Searching crystals of space group P3m1 for a given volume per atom

Among 14 crystals of space group P3m1, we look for one with a volume per atom of 9.58 Å³ ± 1.00 Å³. Candidates are calculated one by one with PBEsol in VASP 6.6.1.

Known beforehand is the mean atomic mass of every candidate:

```
candidate   mean atomic mass (u)
Al6As3P2N                     39
Ga2B2PN3                      29
Ga3BiSbP                      95
Ta2V2CrN5                     59
MgZnSbI                       85
ZrSi5SnC5                     34
MgCd5S6                       65
MgZn2Cd3O6                    49
MnCoRu2Ge2                    77
Cu2BrCl                       61
MgZnGeO3                      35
ZnCd5Se3S3                    80
InBiS2                        97
Al3Ga3PN5                     33
```

In earlier results for crystals of space group P3m1, mean atomic masses and volumes per atom mostly rise together. A higher mean atomic mass thus suggests a larger volume per atom.

For InBiS2, the first candidate, the volume per atom is 35.74 Å³.

Since the value is too high, the next candidate has a lower mean atomic mass: Ga2B2PN3, with 29 u. Result: 10.13 Å³.

This is the crystal sought, and the search stops here after two runs.